A target band gap among crystals that contain gallium

The search covers 14 crystals that contain gallium. Target: a band gap of 1.168 eV, within 0.100 eV. Each candidate is calculated in turn, with r2SCAN in VASP. Earlier calculations supply the formation energy for each candidate. The table below gives them.

```
candidate       structure  formation energy (eV/atom)
GaInO3                R-3                     -1.9551
Ga6InN7               R3m                     -0.5522
Li2GaRh             F-43m                     -0.4943
AlGa2N3              Imm2                     -1.0050
Ga3SbAs2P2             Cm                     -0.1795
ScAl2GaSb4             Cm                     -0.2978
Cr3Ga2Mo3             R32                      0.0258
Zr6Ga2Ni            P-62m                     -0.4551
GaTlS2               I222                     -0.4205
AlGaAg2Te4            I-4                     -0.3901
AlGa3O6               R-3                     -2.4091
YSc2GaN4             R-3m                     -1.5868
Y6AlGaC2            Fm-3m                     -0.6210
Al2Ga3InSb4As2         C2                      0.0617
```

Among crystals that contain gallium, a higher formation energy mostly goes with a smaller band gap. Earlier results show this. The choice of candidate follows it. ScAl2GaSb4 is calculated first. It gives 1.014 eV. This undershoots. The search turns to AlGaAg2Te4, whose formation energy is lower at -0.3901 eV/atom. The result is 1.142 eV. This crystal fits the requirement. No further candidates are needed.